We want to find the biaxial strain in its plane at which GeSnSe2 (single layer) has an ionisation energy of 4.863 eV, to within 0.020 eV. The calculations are done with LDA in CP2K. For this question, only the settings 0, +1.2, +2.4 and +3.6 % are open to us in the runs.

At +3.6 %, the first calculation gives 5.098 eV. The first run used a setting at one end of the available range, and its result came out too high. Only settings on one side are left to try, so the next run uses +2.4 %. It gives 4.982 eV. A straight line through the two latest points gives about +1.2 %. We run the nearest available setting, +1.2 %, and get 4.860 eV. With this, the target of 4.863 eV is met within the tolerance, and the search stops.